The question for TiO2 (rutile) is at which pressure its volume per atom reaches 10.58 Å³, within 0.02 Å³. We answer it with PBE calculations in the unnamed plane-wave code. The choice is restricted to the settings we can actually run, which are -2, 0, 0.3, 0.7, 1.5, 3, 5, 7.5 and 10 GPa.

Starting point: 0 GPa, which gives 10.65 Å³. So far the result is too high. We know that pressure lowers the volume per atom, so that points to 0.3 GPa as the next setting. It gives 10.64 Å³.

From the last two runs, a linear estimate lands at about 2.10 GPa. The closest setting we can use is 1.5 GPa. Result: 10.57 Å³. That result is within the tolerance, which wraps up the search after three runs.